Finding the pressure that gives CaMg2Bi2 (P-3m1) a target linear thermal expansion coefficient at 300 K

The target is a linear thermal expansion coefficient at 300 K of 12.6 ×10⁻⁶/K for CaMg2Bi2 (P-3m1), with a tolerance of 0.2 ×10⁻⁶/K. We vary the pressure and compute each setting with PBEsol in VASP. We restrict the calculations to the settings 0, 1, 2 and 4 GPa, since the setup admits no others.

Starting at 4 GPa, we find 10.8 ×10⁻⁶/K. The first run uses the outermost setting and returns a value that is too low, so every remaining candidate lies on one side of it. The next run uses 2 GPa and gives 12.7 ×10⁻⁶/K. This is close enough to the target of 12.6 ×10⁻⁶/K, and the protocol ends after two runs.